## Screening crystals of two elements for a target minimum direct gap

To find which of 9 crystals of two elements reaches a minimum direct gap of 3.5 eV, to within 0.2 eV, the candidates go through PBE+D3(BJ) calculations in Quantum ESPRESSO one at a time. These calculations start from structures that had already been relaxed with PBEsol. The mean atomic mass of every candidate is already known and listed below.

| candidate | structure | mean atomic mass (u) |
|---|---|---|
| SiO2 | P6_3/mmc | 20.03 |
| GeO2 | C222_1 | 34.88 |
| SnO2 | C222_1 | 50.24 |
| CsI | rock salt | 129.91 |
| CdTe | zinc blende | 120.00 |
| SiO2 | I4_1/amd | 20.03 |
| BN | wurtzite | 12.41 |
| SiO2 | C222_1 | 20.03 |
| Al2Se3 | Cc | 58.18 |

The search is guided by earlier results for crystals of two elements, in which a higher mean atomic mass usually came with a smaller minimum direct gap.

The search starts with SnO2, whose minimum direct gap turns out to be 2.2 eV. The result lies below the target. We move to a crystal with a lower mean atomic mass, SiO2 (P6_3/mmc) (20.03 u), and get 5.4 eV. A straight-line estimate from the last two runs calls for a mean atomic mass of around 37.97 u. Next comes GeO2, the nearest remaining candidate at 34.88 u, which gives 3.5 eV. This crystal meets the target, and the search stops here.